The question is which biaxial strain in the (001) plane brings the effective electron mass of ZrHf3O8 (P-4m2) to 1.12 mₑ within 0.01 mₑ. I calculate this with PBE in VASP. Only the settings -2.4, -1.2, 0, +1.2 and +2.4 % can be calculated here.

My first run is at 0 % and yields 1.05 mₑ.

This is below the target, and one run does not show which way to move. A second run at +1.2 % gives 0.99 mₑ.

A linear estimate from the last two runs puts the target near -1.4 %, so I run at -1.2 %, the closest available setting. It gives 1.11 mₑ.

This is within the tolerance, so I stopped after three runs.

The following table gives every run from the steps above, listed in the order I ran them.

```
strain (%)  electron mass (mₑ)
0                         1.05
1.2                       0.99
-1.2                      1.11
```